The task is to find which of 14 crystals of two elements has a band gap of 5.0 eV, within 0.1 eV. The band gap is calculated for one candidate at a time with r2SCAN+SOC in the unnamed code.

The candidates and their known mean atomic mass are listed below.

```
candidate	structure	mean atomic mass (u)
Li2Te	antifluorite	47
CoSb3	skutterudite	106
WS2	P6_3/mmc	83
LuN	rock salt	94
LaBr3	P6_3/m	95
Na2Te	antifluorite	58
TlI	CsCl type	166
LaZn	CsCl type	102
TaS2	P6_3/mmc	82
W2B	I4/mcm	126
ZrO2	C2/m	41
GaSe	R3m	74
TeO2	P4_12_12	53
Ta3N5	Cmcm	77
```

Earlier results for crystals of two elements show that those with a higher mean atomic mass mostly have a smaller band gap. This guides the choice of candidates.

The first calculation, for W2B, gives 0.0 eV. As the result lies below the target, ZrO2 is chosen next for its lower mean atomic mass of 41 u. It yields 5.0 eV. With this result the target of 5.0 eV is met within the tolerance, and the search among the crystals ends here.